I was looking for one among 11 crystals that contain bromine with a band gap of 2.9 eV, to within 0.1 eV. Each candidate was calculated in turn in VASP using PBE.

Earlier calculations had given the mean nearest-neighbour distance for every candidate, listed below.

```json
[
  {"candidate": "RbBr", "structure": "CsCl type", "mean nearest-neighbour distance (Å)": 3.63},
  {"candidate": "TlBr", "structure": "zinc blende", "mean nearest-neighbour distance (Å)": 3.25},
  {"candidate": "Sn2SbBr", "structure": "R-3m", "mean nearest-neighbour distance (Å)": 3.13},
  {"candidate": "MoBrO", "structure": "F-43m", "mean nearest-neighbour distance (Å)": 2.29},
  {"candidate": "Cs2TlSbBr6", "structure": "Fm-3m", "mean nearest-neighbour distance (Å)": 3.14},
  {"candidate": "In3BrCl2", "structure": "P-6m2", "mean nearest-neighbour distance (Å)": 3.25},
  {"candidate": "Li3Ag2BrCl4", "structure": "R3m", "mean nearest-neighbour distance (Å)": 2.45},
  {"candidate": "SrLi4Se2Br2", "structure": "P4/mmm", "mean nearest-neighbour distance (Å)": 2.64},
  {"candidate": "TlBr", "structure": "CsCl type", "mean nearest-neighbour distance (Å)": 3.51},
  {"candidate": "MgCuBiBr", "structure": "P4/mmm", "mean nearest-neighbour distance (Å)": 2.72},
  {"candidate": "K2IBr", "structure": "P4/mmm", "mean nearest-neighbour distance (Å)": 3.61}
]
```

In earlier results for crystals that contain bromine, the band gap was mostly larger when the mean nearest-neighbour distance was larger, which I used to pick the next candidate.

The search began with RbBr, for which I got 3.9 eV.

The result was above the target, so the next candidate needed a smaller mean nearest-neighbour distance. I chose TlBr (zinc blende) (3.25 Å), which gave 3.0 eV.

Since that was close enough to 2.9 eV, this crystal was the one sought.